The pressure is varied until the density of GaInSbAs (Pmm2) lies within 0.030 g/cm³ of 5.755 g/cm³. The density is obtained with PBE in GPAW. Only the settings 0, 1.5, 3, 4.5 and 6 GPa are available for calculation.

The search starts at 0 GPa, which gives 5.327 g/cm³.

The search has so far given a value that is too low. We used the fact that pressure raises the density to choose the next setting. That setting is 1.5 GPa. The result is 5.487 g/cm³.

A linear estimate gives about 4.0 GPa. The nearest setting that can be used is 4.5 GPa. It gives 5.764 g/cm³.

The deviation from 5.755 g/cm³ is within the tolerance. In total, the search took three runs.